# Data for crystals of four elements: locating a given effective electron mass

The aim is to find which of 11 crystals of four elements has an effective electron mass of 0.17 mₑ, to within 0.03 mₑ. The effective electron mass is calculated with PBE in VASP 6.6.1, one candidate at a time.

The following table lists the band gap of the candidates, drawn from calculations carried out earlier.

\begin{tabular}{lrr}
\hline
candidate & structure & band gap (eV) \\
\hline
YAlInN3 & Imm2 & 1.2 \\
YSc2In2N5 & Cmmm & 0.5 \\
RbPb2IO6 & Fm-3m & 1.9 \\
SrZrAl2O6 & R32 & 3.5 \\
KZr2AlO6 & Amm2 & 3.3 \\
MgZn4Te4Se & Imm2 & 1.2 \\
MgZnCd2O4 & Amm2 & 0.6 \\
BaCaTi2O6 & Amm2 & 2.3 \\
MgZnGe2O4 & Pm & 2.2 \\
CdSi2GeO7 & C2 & 2.9 \\
Cu4SiCO6 & C2 & 1.5 \\
\hline
\end{tabular}

Earlier results for crystals of four elements show that those with a larger band gap mostly have a larger effective electron mass. This trend, which holds for crystals of four elements, guides the choice of candidates. The search starts with Cu4SiCO6, which gives 0.92 mₑ. The value is too high. A crystal with a smaller band gap is taken next, YSc2In2N5 (0.5 eV), and gives 0.12 mₑ. On a straight line through the two latest results, the target corresponds to a band gap of about 0.6 eV. Among the remaining candidates MgZnCd2O4 is nearest, with 0.6 eV. Its value is 0.16 mₑ. This is the crystal sought, as its value is close enough to 0.17 mₑ.